The search seeks, among 8 sheets that contain tin, one with an electron affinity of 5.024 eV to within 0.020 eV, calculating each candidate in turn with HSE03 in VASP 6.6.1. The calculations use structures relaxed earlier with PBE+D3(BJ).

The table lists the band gap of each candidate as obtained in earlier calculations.

```
candidate,form,band gap (eV)
SnSeS,single layer,1.44
ZnSn2O3,2 layers,2.16
SnPbI6,2 layers,1.20
SnSe2,4 layers,1.02
GeSn3Se8,2 layers,0.73
Hf2TiSnS8,single layer,1.29
SnS2,3 layers,2.11
GeSnSe2S2,3 layers,0.68
```

Candidates are selected according to a trend among sheets that contain tin: earlier results show that a larger band gap mostly goes with a smaller electron affinity.

Calculation begins with GeSnSe2S2, whose electron affinity is 5.450 eV. The value is too high. SnSe2 is calculated next, because its band gap of 1.02 eV is larger. The result is 5.227 eV. From the last two results, a linear estimate gives a band gap of about 1.33 eV. The closest candidate left is Hf2TiSnS8 (1.29 eV), which gives 5.532 eV. The value for Hf2TiSnS8 runs against the expected trend, and band gap alone does not determine the outcome. To lower the result, SnS2, with a larger band gap of 2.11 eV, is calculated next: 5.034 eV. This crystal is therefore the one sought, and the search ends.